Reaching a target in-plane stress in BaO (rock salt) by adjusting the biaxial strain in the (001) plane

The target is an in-plane stress of 2.660 GPa for BaO (rock salt), with a tolerance of 0.300 GPa. Runs with SevenNet-l3i5 in SevenNet 0.13.0 are made at different values of the biaxial strain in the (001) plane until it is met. No settings other than -2.4, -1.2, +1.2 and +2.4 % can be run.

Starting at -2.4 %, the calculation returns -3.588 GPa. The value so far is too low. It is known that more stretching needs more tensile stress. The next run therefore uses +1.2 %, which gives 1.401 GPa.

A linear estimate from the last two results points to about +2.1 %. The closest setting that can be used is +2.4 %. It yields 2.583 GPa. With this value the target is reached within the tolerance. The search is complete.

The complete sequence of runs is given in the table that follows.

| strain (%) | in-plane stress (GPa) |
|---|---|
| -2.4 | -3.588 |
| 1.2 | 1.401 |
| 2.4 | 2.583 |